## Search among crystals of two elements for a target band gap

The question was which of 11 crystals of two elements has a band gap of 3.378 eV, within 0.200 eV. We calculated the band gap for one candidate at a time with PBE+D3 in ABINIT. Before these calculations, all structures had already been relaxed with PBEsol.

We used the known mean atomic mass of the candidates, listed here.

```
candidate	mean atomic mass (u)
Ba3Ge2 (P4_32_12)	111
MgS2 (R-3m)	29
SnO2 (Imma)	50
GeO2 (P3_221)	35
Sn3N4 (I-43d)	59
SnC (P6_3mc)	65
AlP (zinc blende)	29
RbBr (rock salt)	83
CO2 (Ima2)	15
CdTe (zinc blende)	120
AlP (wurtzite)	29
```

The choice followed earlier results for crystals of two elements, in which a higher mean atomic mass was mostly accompanied by a smaller band gap. A first calculation for Ba3Ge2 gave 0.416 eV. The value was below the target. We moved to a lower mean atomic mass and took Sn3N4 (59 u), which gave 0.357 eV. The result for Sn3N4 moved away from the target, against the rule of thumb, so the mean atomic mass was not all that counted. The search went on. Since the result was too low, we chose CO2, with a lower mean atomic mass (15 u). Its result was 7.135 eV. The last two results, on a straight line, pointed to a mean atomic mass of about 39 u. Among those left, GeO2 (35 u) was nearest. Its result was 3.449 eV. This was the crystal we were looking for, so the search ended after four runs.